## Results of the shear modulus search over crystals of two elements

To find which of 11 crystals of two elements reaches a shear modulus of 51.2 GPa (within 6.0 GPa), I calculated candidates one after the other using PBE+SOC in SIESTA.

Earlier calculations already give the mean nearest-neighbour distance of every candidate, listed below.

| candidate | structure | mean nearest-neighbour distance (Å) |
|---|---|---|
| BaS | rock salt | 3.224 |
| InN | zinc blende | 2.203 |
| BaSe | rock salt | 3.336 |
| CsF | zinc blende | 2.854 |
| ZrN | rock salt | 2.302 |
| BaO | rock salt | 2.795 |
| InN | wurtzite | 2.201 |
| MgS | zinc blende | 2.485 |
| MgTe | zinc blende | 2.834 |
| HfN | rock salt | 2.272 |
| CsF | P6_3/mmc | 2.905 |

For crystals of two elements, previous results suggest that the mean nearest-neighbour distance and the shear modulus mostly move in opposite directions. Candidates with a larger mean nearest-neighbour distance should therefore have a lower shear modulus, and I chose on that basis. MgTe came first and gave 13.2 GPa. That is too low, so the next candidate needed a smaller mean nearest-neighbour distance: MgS, with 2.485 Å. It gave 19.1 GPa. The value was below the target. Going to a smaller mean nearest-neighbour distance meant InN (zinc blende), at 2.203 Å, which gave 47.7 GPa. Since this is within the tolerance, this crystal is the answer, found after three runs.